For BeTe (zinc blende) we set out to find the shear strain ε_xy at which its shortest interatomic distance reaches 2.437 Å, within 0.001 Å, by calculation with r2SCAN in the unnamed code. The set of settings we were able to run comprises 0, +0.29, +0.57, +0.86, +1.14, +1.43, +1.71 and +2 % and nothing else.

We began at 0 % and obtained 2.449 Å. After the first run, made at an extreme of the range, came out too high, the direction of the search was fixed, and the following run at +0.29 % produced 2.447 Å.

Drawing a straight line through the two most recent results puts the target near +1.74 %. We therefore chose +1.71 %, which is as close as the settings allow, and found 2.434 Å. The last two runs, joined by a straight line, point to about +1.38 %. At +1.43 %, the nearest setting we could use, the calculation gave 2.437 Å. That is close enough to the target of 2.437 Å, and no further runs were needed.